At what strain along [0001] under uniaxial stress does the volume per atom of Ba2HfTiSe6 (P-3m1) come to 26.513 Å³, within 0.030 Å³? To find out, calculations were run with PBEsol in VASP 6.6.1. Calculations are available only at the settings 0, +1, +2 and +3 %.

At 0 %, the first calculation yields 25.961 Å³. At this stage the value was too low. It is known that stretching a crystal usually gives it more volume. The search therefore turned to +2 %, and the result was 26.335 Å³.

A straight line fitted to the previous two runs crosses the target at about +3.0 %. The next calculation uses the closest available setting, +3 %, and yields 26.533 Å³. That result is within the tolerance, and the search is complete after three runs.